Here the question is which of 12 films with (110) faces gives an ionisation energy of 6.39 eV. A deviation of 0.07 eV is allowed. The ionisation energy is calculated candidate by candidate, using PBEsol in GPAW with local orbitals. Earlier calculations give the band gap of each candidate. The table lists them.

```
candidate     crystal structure                    film  band gap (eV)
InAs(110)           zinc blende                   6.5 Å           0.37
Cd5S3O2(110)                  –  10 Å, O at the surface           0.74
GeSn(110)           zinc blende         4.3 Å, H-capped           1.61
GeSe2(110)                 Pa-3                   9.6 Å           0.50
Cd2SeS(110)              P4/mmm                   5.5 Å           0.70
MgSe(110)           zinc blende                   8.4 Å           2.74
AgCl(110)             rock salt                   9.6 Å           0.76
In2TeS(110)              Pmn2_1                   7.8 Å           0.76
HgSe(110)                     –  9 Å, Se at the surface           0.60
SnSiO4(110)              C222_1                  15.3 Å           2.53
SiS2(110)                 I-42d                  13.3 Å           2.42
Si(110)                 diamond         3.8 Å, H-capped           2.14
```

Among films with (110) faces, a larger band gap mostly goes with a higher ionisation energy. Earlier results show this. We use it to pick the next candidate. The search begins with Cd5S3O2(110). The ionisation energy is 5.45 eV. Too low. The next candidate needs a larger band gap. That is GeSn(110), at 1.61 eV. Its result is 4.77 eV. The result for GeSn(110) moved away from the target. This goes against the rule of thumb. So the band gap is not all that counts. The search goes on. To bring the value up I chose MgSe(110), whose band gap of 2.74 eV is larger. Its result is 6.40 eV. This is the crystal we were looking for.